The question considered here is which of 14 crystals that contain oxygen reaches a volume per atom of 12.28 Å³ to within 0.50 Å³. Calculations in the unnamed code with PBE+D3(BJ)-ATM address it, candidate by candidate.

For all candidates, the mean atomic mass is known in advance and is given below.

```
candidate	structure	mean atomic mass (u)
P2O3	P-3m1	22.0
SiGeO4	P2_1/c	27.5
LaBiS2O	P4/nmm	85.6
BaSnO3	cubic perovskite	60.8
TiSiO4	P2_1/c	23.3
ZrSnO3	R3m	51.6
LuBiS2O	P4/nmm	92.8
TiWO4	P-42_1m	49.3
La2O3	P-3m1	65.2
MoO2	rutile	42.6
NaNbO3	R3c	32.8
YbO	rock salt	94.5
Ba2ZrHfO6	P4/mmm	64.0
YScSi2O7	C2	27.5
```

For crystals that contain oxygen, previous results suggest that the mean atomic mass and the volume per atom tend to rise together: those with a higher mean atomic mass mostly have a larger volume per atom. This serves as a guide in the present search.

1. The search begins with YbO, for which the calculation gives 13.61 Å³.
2. Since the result exceeds the target, the next candidate is chosen with a lower mean atomic mass. This is LuBiS2O, with a mean atomic mass of 92.8 u, and its calculation yields 20.76 Å³.
3. The value obtained for LuBiS2O moved in the wrong direction, indicating that the mean atomic mass is not all that governs the result. To lower the result, a candidate with a lower mean atomic mass is selected, namely NaNbO3 (32.8 u). It yields 12.07 Å³.

With this result, the crystal sought has been found, the target of 12.28 Å³ having been met after three runs.